Finding the strain along [010] under uniaxial stress at which AlBSbAs (Pmm2) reaches a given volume per atom

Using PET-OMAD-S in UPET 0.3.1, we search for the strain along [010] under uniaxial stress at which the volume per atom of AlBSbAs (Pmm2) lies within 0.008 Å³ of 20.492 Å³. The setting cannot be varied freely here, because results can be obtained at 0, +0.5, +1 and +1.5 % and at no other values.

Starting at +0.5 %, we find 20.392 Å³. So far the value is too low. Since stretching a crystal usually gives it more volume, the next setting should lie on the side that corrects this, and we therefore try +1.5 %, which gives 20.496 Å³.

This is within the tolerance of the target, so the search ends here. To hit 20.492 Å³ exactly, interpolation between the runs suggests a setting of about +1.462 %.